**Tuning the density of states near the Fermi level of Ca (fcc) by means of the share of Ca replaced by Li**

The aim here is to find the share of Ca replaced by Li at which Ca (fcc) has a density of states near the Fermi level of 0.5 states/eV per atom, within 0.1 states/eV per atom, using PBEsol calculations in VASP. No intermediate settings are available, as runs are limited to 0, 25, 50, 75 and 100 %.

The search begins with a run at 75 %. The result is 0.8 states/eV per atom. This is too high, and one run does not show which way to go, so a second run is made at 25 %. It gives 1.0 states/eV per atom.

That step was in the wrong direction. A run at 100 % instead returns 0.5 states/eV per atom. That is within the tolerance of the target value, and no further runs are needed.